To find the share of W replaced by Nb at which the lattice parameter c of WMoSe2S2 (P-6m2) comes to 12.73 Å (within 0.01 Å), I ran rev-vdW-DF2 calculations in VASP 6.6.1. Keep in mind that calculations could only be done for 0, 33.3, 66.7 and 100 %.

Starting at 66.7 %, the result is 12.51 Å. To see which way to go from a value that is too low, a second run at 33.3 % is needed. It gives 12.53 Å. Continuing in the same direction to 0 % gives 12.73 Å. That matches 12.73 Å within tolerance, so the search is done.